### Selection among crystals of space group Cm by shear modulus

Among 12 crystals of space group Cm, which one has a shear modulus of 71.12 GPa, to within 2.00 GPa? Candidates are calculated one after the other with PET-MAD-S 1.6+D3(BJ) in UPET. The mean nearest-neighbour distance of each candidate is known from earlier calculations and is listed below.

| candidate | mean nearest-neighbour distance (Å) |
|---|---|
| TiPtSe2S2 | 2.4108 |
| Mg3CdSe2S2 | 2.4799 |
| ZrHf2Se4S2 | 2.5990 |
| Cd6TeSe2S3 | 2.5810 |
| Ga6Te4SeS | 2.4829 |
| WMoO4 | 2.0130 |
| AlGa2B3P6 | 2.0658 |
| Al2B3As5 | 2.1479 |
| BiSb3Te5Se | 2.9387 |
| Ga2In3Sb5 | 2.7103 |
| Cd3Br5Cl | 2.7242 |
| Bi4Te3S3 | 2.9158 |

Earlier results for crystals of space group Cm show that those with a larger mean nearest-neighbour distance mostly have a lower shear modulus. This relation is used to guide the choice of candidates.

The first calculation is carried out for Bi4Te3S3 and yields a shear modulus of 18.22 GPa.

The value lies below the target. The search therefore moves to TiPtSe2S2, whose mean nearest-neighbour distance of 2.4108 Å is smaller, and obtains 23.79 GPa.

Being below the target, this result points to a crystal with a smaller mean nearest-neighbour distance. WMoO4, whose mean nearest-neighbour distance is 2.0130 Å, gives 71.46 GPa.

This crystal is therefore the one sought, and the search ends after three runs.